PBEsol calculations in the unnamed code are used to find, among 9 point defects in crystals that contain aluminium, one with a maximum gap near the Fermi level of 0.7 eV. A result within 0.1 eV counts as a match. Candidates are calculated one by one.

Earlier calculations give the distance to the site's neighbours of each candidate. They are listed below.

| candidate | crystal structure | defect | mean distance to neighbours (Å) |
|---|---|---|---|
| AlP | zinc blende | Sb-doped, cell of 54 atoms | 2.565 |
| AlAs | zinc blende | Pb-doped, cell of 54 atoms | 2.726 |
| Al2O3 | C2/m | Ge-doped, cell of 60 atoms | 1.886 |
| Sc2AlGaN4 | I-4 | In-doped, cell of 32 atoms | 2.140 |
| LaAlO3 | R-3c | Er-doped, cell of 40 atoms | 2.635 |
| AlCuS2 | I-42d | Ge-doped, cell of 32 atoms | 2.409 |
| AlSb | zinc blende | Pb-doped, cell of 54 atoms | 2.914 |
| AlN | wurtzite | Ge-doped, cell of 48 atoms | 2.281 |
| AlGaInSb3 | Cm | Si-doped, cell of 36 atoms | 2.504 |

The choice is guided by earlier results for point defects in crystals that contain aluminium. In these, a larger distance to the site's neighbours mostly comes with a smaller maximum gap near the Fermi level.

Starting with Sb-doped AlP gives 1.3 eV. Too high. Pb-doped AlAs is chosen next for its larger distance to the site's neighbours of 2.726 Å. The result is 0.7 eV. The search ends with this crystal, after two runs. Its result is within the tolerance.